This entry determines, by calculations with PBEsol in GPAW 26.7.0, the biaxial strain in the (0001) plane that brings the maximum zone-centre phonon frequency without LO shift of ZnS (wurtzite) to 329.8 cm⁻¹ within 0.4 cm⁻¹. Runs can be performed only at 0, +1, +2 and +3 %.

The first calculation, at 0 %, yields 338.3 cm⁻¹. At the extreme setting used first, the value was too high. This leaves only the settings on one side to be tried. The run at +2 % gives 332.4 cm⁻¹.

A straight line through the last two runs reaches the target at about +2.9 %. The nearest available setting, +3 %, gives 329.8 cm⁻¹. The result meets the target within the tolerance, and the search stops here, after three runs.